### Tuning the volume per atom of SiC (P6_3mc) by varying the biaxial strain in the (0001) plane

The task is to find the biaxial strain in the (0001) plane that gives SiC (P6_3mc) a volume per atom of 10.85 Å³ within 0.01 Å³. Each run is a revPBE calculation in GPAW. We can run the calculations at 0, +0.5, +1 and +1.5 % and at no other setting.

The first run is at 0 % and gives 10.67 Å³.

So far the value is too low. The next setting follows from the fact that stretching a crystal usually gives it more volume, which points to +0.5 %. Its result is 10.76 Å³.

A straight line through the last two runs reaches the target at about +1.00 %. The nearest available setting is +1 %, which gives 10.86 Å³.

That is within the tolerance, so the search stops here.